We want to find the biaxial strain in the (0001) plane at which Li2TaNbO6 (R3) has a mean nearest-neighbour distance of 1.9328 Å, within 0.0010 Å. The runs are done with r2SCAN in VASP. Keep in mind that calculations are available only at 0, +0.8, +1.6 and +2.4 %, so the answer has to be one of these settings.

The first run, at 0 %, gives 1.9268 Å. So far the result is too low. Recall that stretching a crystal usually moves its atoms apart. Following that, we try +1.6 % next and obtain 1.9400 Å. A straight line through the last two runs reaches the target at about +0.73 %. The nearest available setting is +0.8 %, which gives 1.9330 Å. This meets the target of 1.9328 Å within the tolerance, so no further runs are needed.